In this exercise we look for the biaxial strain in the (001) plane at which Ta2NbWO8 (C2/m) has a mean nearest-neighbour distance of 2.023 Å, within 0.001 Å. The calculations are done with PBE in Quantum ESPRESSO. Only the settings -2.4, -1.2, 0, +1.2 and +2.4 % are open to calculation, so the search proceeds over this list alone.

At -1.2 %, the starting point, the result is 2.010 Å. So far the value is too low. Since stretching a crystal usually moves its atoms apart, the next setting should lie on the side that corrects this, and we therefore try 0 %, which gives 2.016 Å. The straight line through the two latest runs meets the target at about +1.4 %. Taking the nearest available setting, +1.2 %, we find 2.022 Å. The result lies within the tolerance, and the search for 2.023 Å is complete after three runs.

For reference, every run from this exercise is collected in the following table in the order it was carried out.

```
strain (%)  mean nearest-neighbour distance (Å)
-1.2                                      2.010
0                                         2.016
1.2                                       2.022
```